**Screening crystals of space group Pa-3 for a chosen minimum direct gap**

The search covers 9 crystals of space group Pa-3, looking for a minimum direct gap of 2.897 eV within 0.200 eV, and each candidate is calculated individually with PBEsol in Quantum ESPRESSO.

The table below lists the formation energy for each candidate, taken from earlier calculations.

| candidate | formation energy (eV/atom) |
|---|---|
| CdSe2 | −0.317 |
| ZnSe2 | −0.337 |
| PtP2 | −0.787 |
| CdTe2 | −0.167 |
| CdS2 | −0.376 |
| AlHO2 | −2.252 |
| SnSe2O6 | −1.088 |
| SiN2 | −0.781 |
| FeS2 | −0.727 |

For crystals of space group Pa-3, earlier results show that the minimum direct gap is mostly smaller where the formation energy is higher, so the search follows that trend.

For the first candidate, ZnSe2, the calculated minimum direct gap is 0.821 eV. The result is too low, so a crystal whose formation energy is lower comes next. That is SnSe2O6 (−1.088 eV/atom), which gives 2.960 eV. This is the one we were after, which ends the search after two runs.